At which strain along [0001] under uniaxial stress does the band gap of ZnSnO3 (R3c) reach 1.151 eV, within 0.006 eV? This is determined by calculations with PBEsol in GPAW. Relaxation of the crystal structures had been carried out with r2SCAN in advance. No settings other than 0, +0.75, +1.5 and +2.25 % were considered in the calculations.

At 0 %, the first run yields 1.222 eV. A value that was too high was obtained in the first run, which used one of the two extreme settings. The remaining candidates all lay on one side, and +1.5 % was taken next. The result was 1.149 eV.

This value lies within the tolerance, so the search was concluded after two runs. From an interpolation between the runs, exactly 1.151 eV is expected at about +1.459 %.